# Setting the lattice parameter a of Zr2HfSiC4 (P3m1) by pressure

Target: a lattice parameter a of 3.3999 Å for Zr2HfSiC4 (P3m1), to within 0.0040 Å, by varying the pressure. Calculations were done with PBEsol in GPAW. We can carry out calculations at 0, 2.5, 5 and 10 GPa, and at no other settings.

Starting at 10 GPa, we obtain 3.3629 Å. The current value is too low. As pressure usually shortens the lattice parameters, 5 GPa is the sensible next step, and it gives 3.3973 Å. Close enough to 3.3999 Å, so the search is complete.